The task is to tune the pressure for NiAs (NiAs type) until its density of states near the Fermi level is 0.53 states/eV per atom, give or take 0.01 states/eV per atom. Each run is a PBEsol calculation in FLEUR MaX-R8.1. Runs are possible only at 0, 5, 10 and 15 GPa.

At 0 GPa, the first run gives 0.57 states/eV per atom.

The first run used the setting at one end of the range, and its value came out too high. Only settings on one side remain, so 5 GPa is next. It gives 0.53 states/eV per atom.

Result: 5 GPa, with 0.53 states/eV per atom. That meets the target. Runs used: two runs.